## The band gap of crystals of space group I-4 and a search for a chosen value

This search asks which of 13 crystals of space group I-4 reaches a band gap of 3.18 eV, within 0.20 eV. We use GLLB-SC in GPAW and calculate one candidate at a time. Keep in mind that a different method, PBE, was used to relax the crystal structures before these calculations were done.

The table below gives the known mean atomic mass of each candidate.

| candidate | mean atomic mass (u) |
|---|---|
| MgZnCd2Se4 | 79 |
| Zr5SiN8 | 43 |
| ZnCdBi4S8 | 91 |
| AlAsO4 | 28 |
| Ti5SiN8 | 27 |
| Si9Sn | 37 |
| Mg2ZnHgTe4 | 103 |
| Li2ZnSnSe4 | 64 |
| InCuGeS4 | 54 |
| MgZnSiSnN4 | 37 |
| HfSi4GeN8 | 34 |
| BeSO4 | 18 |
| Ga2CdTe4 | 109 |

Our choice was guided by earlier results for crystals of space group I-4, which show that those with a higher mean atomic mass mostly have a smaller band gap.

We begin the search with HfSi4GeN8 and obtain a band gap of 3.98 eV. The result is above the target. Following the rule of thumb, we turn to a higher mean atomic mass and try Zr5SiN8 (43 u), which gives 3.13 eV. So this is the crystal that was sought, and the search ends at this point.